# A crystal with a chosen maximum zone-centre phonon frequency without LO shift from among crystals of space group R3m

Which of 10 crystals of space group R3m has a maximum zone-centre phonon frequency without LO shift of 542.3 cm⁻¹, within 10.0 cm⁻¹? We calculate the maximum zone-centre phonon frequency without LO shift one candidate at a time with SevenNet-l3i5 in SevenNet.

Earlier calculations provide the following volumes per atom for the candidates.

| candidate | volume per atom (Å³) |
|---|---|
| AlIn4P5 | 25.3 |
| Zn3Hg2O5 | 14.5 |
| MgZnTe2 | 32.1 |
| MgHgS2 | 25.1 |
| VWN | 11.4 |
| MgHgTe2 | 36.0 |
| AlNiPtIr | 14.0 |
| Ti4VCN4 | 9.6 |
| Zr2Hf3B4N | 13.8 |
| MgHgSe2 | 29.0 |

Earlier results for crystals of space group R3m show that those with a larger volume per atom mostly have a lower maximum zone-centre phonon frequency without LO shift, which guides our choice among them. Starting with MgHgSe2, we obtain a maximum zone-centre phonon frequency without LO shift of 252.4 cm⁻¹. Since the value falls short, we try Ti4VCN4, whose volume per atom is smaller at 9.6 Å³. It gives 605.0 cm⁻¹. By a linear estimate the target lies at a volume per atom of about 13.0 Å³. Zr2Hf3B4N (13.8 Å³) is the nearest candidate left and gives 547.4 cm⁻¹. That matches the target of 542.3 cm⁻¹, so this is the crystal sought.